Crystals of four elements screened by effective electron mass

Here 9 crystals of four elements are searched for an effective electron mass of 0.785 mₑ, within 0.020 mₑ. PBEsol runs in VASP take them one after another. Candidates and their band gap, from earlier calculations:

```
candidate,structure,band gap (eV)
Ba4NaBi3O,I4/mcm,0.31
YScGaN3,I4mm,0.60
Sc4GaInN6,C2/m,0.95
Ba2LaNbO6,C2/m,3.12
HfGe2SnO6,P4/m,1.58
TiGeN2O,Cm,2.09
Na2Zn2SeC,P4mm,0.52
Al9GaIn2N12,P31m,2.03
Ge2SnTe2Se,P3m1,0.32
```

Among crystals of four elements, those with a larger band gap mostly have a larger effective electron mass, according to earlier results. The choice follows that.

Ba4NaBi3O comes first, with an effective electron mass of 0.425 mₑ. Below target, so Sc4GaInN6 is chosen for its larger band gap of 0.95 eV. It yields 0.401 mₑ. The result for Sc4GaInN6 moved away from the target, against the rule of thumb. Band gap is not all that counts. To bring the value up, the next candidate has a larger band gap: Al9GaIn2N12 (2.03 eV). It returns 0.266 mₑ. Against the tendency, Al9GaIn2N12 landed further from the target. Clearly band gap alone does not decide. To bring the value up, the next candidate has a larger band gap: Ba2LaNbO6 (3.12 eV). It returns 0.789 mₑ. Done in four runs: this crystal is the one that was looked for.